**Finding the pressure that gives ZnSe (zinc blende) a target band gap**

For ZnSe (zinc blende), the pressure giving a band gap of 0.98 eV within 0.03 eV is sought through PBE calculations in the unnamed plane-wave code. The accessible settings are limited to -2, -1, 0, 0.3, 1.5, 3, 5, 7.5 and 10 GPa.

Starting from 0 GPa, the result is 1.15 eV. Above target after one run, the search continues at 1.5 GPa, with a result of 1.25 eV.

From a straight line through the two latest results, the target lies near -2.55 GPa. We use -2 GPa, the closest setting, and obtain 1.00 eV. The result agrees with the target of 0.98 eV within the tolerance, and the search is complete.

For reference, each run is given below in chronological order.

| pressure (GPa) | band gap (eV) |
|---|---|
| 0 | 1.15 |
| 1.5 | 1.25 |
| -2 | 1.00 |